We now use VASP and PBE to find out at what strain along [100] under uniaxial stress the volume per atom of TiSnSe2S2 (Cm) comes to 23.996 Å³, allowing a tolerance of 0.020 Å³. Each calculation has to use one of the settings listed here: -3.6, -2.4, -1.2 and 0 %.

We begin at 0 %, which gives 24.265 Å³.

At the moment the value is too high. It helps to recall that stretching a crystal usually gives it more volume. Following this, we choose -2.4 %, and the result is 24.004 Å³. This is within the tolerance, so the search ends here.